For NaCoO2 (R-3m), we look for the pressure that brings the lattice parameter c to 14.8183 Å, within 0.0400 Å. Each run uses SCAN in GPAW. We can only run calculations at 0, 5, 10, 15 and 20 GPa, so those are the settings we have to work with.

At 0 GPa, our first calculation gives 15.5556 Å. Right now we are too high. Here the physics helps: pressure usually shortens the lattice parameters. That points us to 10 GPa, which gives 15.1513 Å. Fitting a straight line to the last two results, we land at roughly 18.2 GPa. The closest setting is 20 GPa, and there we get 14.8449 Å. We are within the tolerance now, so we can stop. In total it takes three runs.